### Setting the band gap of LiZnPS4 (I-4) by varying the thickness of a film with (100) faces

We seek the thickness of a film with (100) faces at which LiZnPS4 (I-4) has a band gap of 2.527 eV. A deviation of 0.007 eV is accepted. The band gap is calculated with PBEsol, using VASP. Runs are possible at 5.7, 8.6, 11.4 and 14.3 Å, and at no other setting.

At 5.7 Å, the starting point, the value is 2.665 eV. The value from the first run is too high. That run used the outermost setting, so nothing lies further in that direction. We therefore turn to 8.6 Å, and obtain 2.636 eV. This moved toward the target but stopped short. A run further along, at 14.3 Å, gives 2.526 eV. The result is close enough to 2.527 eV. The search is complete after three runs.